**The biaxial strain in the (100) plane that gives BiSbAs2O10 (P-1) a chosen minimum direct gap**

The task is to find the biaxial strain in the (100) plane that brings the minimum direct gap of BiSbAs2O10 (P-1) to 1.201 eV, within 0.020 eV. Each run uses PBE in VASP 6.6.1. Runs are possible at -2, -1, 0, +1 and +2 % only.

The initial setting is +2 %, and the result is 0.888 eV. The opening run takes the outermost setting and falls short of the target. No setting lies further out, so the next candidate is +1 %. It gives 0.991 eV.

A straight line through the two latest results meets the target near -1.0 %. The closest available setting is -1 %, which gives 1.173 eV. The step went the right way and stopped short, so the run at -2 %, further along, follows and gives 1.249 eV. The settings -2 % and -1 % are neighbours, and the target of 1.201 eV lies between their results, but neither result falls within the tolerance. The closest is -1 %, with 1.173 eV. A straight line between the two results reaches the target at about -1.4 %.